Which of the crystals that contain rhodium reaches the wanted density of states near the Fermi level

Among 15 crystals that contain rhodium, the one with a density of states near the Fermi level of 0.70 states/eV per atom, within 0.03 states/eV per atom, was sought by calculating one candidate after another with r2SCAN+rVV10 in VASP. Before these calculations, all structures were relaxed with r2SCAN. Known values of the mean atomic mass for all candidates are collected in the following table.

```
candidate     structure  mean atomic mass (u)
RhGe        zinc blende                 87.77
TaAlRhRu           P4mm                102.98
BaRh2Sb2         I4/mmm                117.33
BaRh2Bi2         I4/mmm                152.22
Rh3Pb2Se2          R-3m                125.87
RhRu5              C2/m                101.38
Al2CuRh          P4/mmm                 55.10
BaRh2As2         I4/mmm                 98.60
Al4CoPtRh2         Cmmm                 70.97
LiRh2As         Heusler                 71.92
RhRu7             P-6m2                101.30
RhGe           wurtzite                 87.77
Al2CoRh          P4/mmm                 53.95
RhB           NiAs type                 56.86
Al2PtRh          P4/mmm                 87.99
```

For crystals that contain rhodium, previous results indicate that the density of states near the Fermi level is mostly higher when the mean atomic mass is higher, and the search made use of this.

The first calculation, for RhRu7, gives a density of states near the Fermi level of 0.80 states/eV per atom. Since the result lies above the target, the next candidate has a lower mean atomic mass. It is Al2PtRh, at 87.99 u, and it gives 0.38 states/eV per atom. A linear estimate based on the last two results suggests a mean atomic mass of about 98.13 u. The nearest remaining candidate is BaRh2As2, at 98.60 u, with a result of 0.66 states/eV per atom. After three runs, the search closes without finding the crystal. The rule that guided it, applied to the values obtained, calls for a mean atomic mass from 98.60 u to 101.30 u, but no remaining candidate has a mean atomic mass in that range. The closest value came from BaRh2As2, which gave 0.66 states/eV per atom.